## The surface energy of films with (10-10) faces and the search for a set value

Among 10 films with (10-10) faces, we look for a surface energy of 0.949 J/m². A deviation of up to 0.100 J/m² is accepted. Candidates are calculated one by one with PET-OMAD-S, using UPET 0.3.1.

From earlier calculations, the mean nearest-neighbour distance of each candidate is known:

| candidate | crystal structure | film | mean nearest-neighbour distance (Å) |
|---|---|---|---|
| PtSb(10-10) | NiAs type | 3.7 Å | 2.6773 |
| GaAs(10-10) | wurtzite | 6.9 Å | 2.4068 |
| PtSb2(10-10) | P-3m1 | 3.5 Å | 2.5959 |
| Hf3CN2(10-10) | P-3m1 | 8.4 Å | 2.1273 |
| NiAs(10-10) | NiAs type | 12.7 Å | 2.3776 |
| Li2MgZnAg4(10-10) | R-3m | 5.3 Å | 2.6425 |
| ScCuSi(10-10) | P-62m | 11.0 Å | 2.5364 |
| TiWC2(10-10) | R-3m | 5.3 Å | 1.9954 |
| V2N3(10-10) | P-3m1 | 9.6 Å | 1.6963 |
| CuCl(10-10) | wurtzite | 9.7 Å | 2.2397 |

Earlier results for films with (10-10) faces give a useful rule. A larger mean nearest-neighbour distance mostly comes with a lower surface energy. So the mean nearest-neighbour distance guides the choice.

We start with TiWC2(10-10). The result is 3.493 J/m². Since the result is too high, we choose a crystal with a larger mean nearest-neighbour distance. This is PtSb(10-10), at 2.6773 Å. Its result is 0.677 J/m². A straight line through the last two results reaches the target at a mean nearest-neighbour distance near 2.6114 Å. The closest candidate still left is PtSb2(10-10) (2.5959 Å), which gives 0.751 J/m². A straight line through the last two results puts the target at a mean nearest-neighbour distance of about 2.3781 Å. Of the remaining candidates, NiAs(10-10) comes nearest (2.3776 Å). It gives 0.914 J/m². This is the crystal we wanted. It took four runs.